This section finds the biaxial strain in the (001) plane giving AlCoRu (Cmcm) a mean nearest-neighbour distance of 2.435 Å, within 0.001 Å, using PBEsol calculations in VASP. The data set contains runs at 0, +1, +2 and +3 % and at no other settings.

The first run, at 0 %, gives 2.450 Å. +1 % is run second. The first run used an extreme setting and gave too high a value, which leaves only settings on one side. The value for +1 % is 2.444 Å. The change was in the right direction but short of the target. At +2 %, the result is 2.438 Å. Continuing in the same direction, the run at +3 % gives 2.434 Å. That lies within the tolerance, so no further runs are made.